Which of the crystals of two elements has the wanted band gap?

Among 11 crystals of two elements, I look for one with a band gap of 7.56 eV, allowing 0.20 eV either way. Each candidate is calculated separately with HSE06 in VASP. All structures come from an earlier relaxation with LDA. For every candidate I already know the mean atomic mass, as the following table shows.

\begin{tabular}{lr}
\hline
candidate & mean atomic mass (u) \\
\hline
TlTe (I4/mcm) & 166.0 \\
InAs (zinc blende) & 94.9 \\
SiO2 (P6\_222) & 20.0 \\
Al4Ge (R-3m) & 36.1 \\
MnSe (NiAs type) & 67.0 \\
SnO2 (P4\_2/nmc) & 50.2 \\
Ga4Ge (R-3m) & 70.3 \\
CdTe (zinc blende) & 120.0 \\
GeO2 (P4\_2/mnm) & 34.9 \\
TiO2 (C2/m) & 26.6 \\
SnO2 (Fd-3m) & 50.2 \\
\hline
\end{tabular}

Within crystals of two elements, the earlier data show that a higher mean atomic mass usually means a smaller band gap. This guides which crystal I look at next.

My first calculation is for CdTe, and it gives 1.66 eV. The value falls short of the target, so I move to SiO2, whose mean atomic mass of 20.0 u is lower. The calculation gives 7.56 eV. With this crystal I have found the one with 7.56 eV, after two runs in all.